The band gap of MgZnO2 (P3m1) as a function of biaxial strain in the (0001) plane

The question is at which biaxial strain in the (0001) plane the band gap of MgZnO2 (P3m1) reaches 3.44 eV, within 0.01 eV. Calculations with G0W0@PBE in ABINIT answer it. The crystal structures had been relaxed beforehand with PBEsol. Calculations are available only at -1.5, 0, +1.5 and +3 %, so the answer must be chosen from these settings.

The search begins at +1.5 % with a value of 3.38 eV. The result lies below the target, but one run cannot tell which way the setting should move. A run at +3 % gives 3.35 eV.

A linear estimate places the target at about -1.5 %. At -1.5 %, the nearest available setting, the result is 3.44 eV. This meets the target of 3.44 eV within the tolerance, and no further runs are needed.